Target: a minimum direct gap of 2.178 eV, give or take 0.100 eV. Candidates: 11 crystals of four elements. Method: PBEsol in GPAW 26.7.0, one crystal per run.

Earlier calculations give the mean nearest-neighbour distance for each candidate, as follows.

```
candidate   structure  mean nearest-neighbour distance (Å)
Ba2CaWO6        Fm-3m                               2.1662
TaNb2SbO10         Pm                               1.8858
MgTiSb2S6          R3                               2.4763
ScTaGe2O6      P4/mmm                               2.0951
Ba2HfTiO6       Fm-3m                               2.1730
SrZrAl2O6         R32                               1.9591
CdPb2SeS2        P3m1                               2.8469
HfSi2SnO8        Imm2                               1.8166
RbYCdN2          P222                               2.4676
ZnCu2SiTe4        I-4                               2.5457
Li2AlInSe4        I-4                               2.4584
```

Earlier results for crystals of four elements show that those with a larger mean nearest-neighbour distance mostly have a smaller minimum direct gap. That guides the choice here.

Ba2HfTiO6 first. Its minimum direct gap is 2.422 eV.

Too high, so we go to a larger mean nearest-neighbour distance: RbYCdN2 (2.4676 Å), which gives 0.371 eV.

Since that is too low, we pick a crystal with a smaller mean nearest-neighbour distance, namely Li2AlInSe4 at 2.4584 Å. It gives 2.161 eV.

This crystal meets the condition, and the search ends here.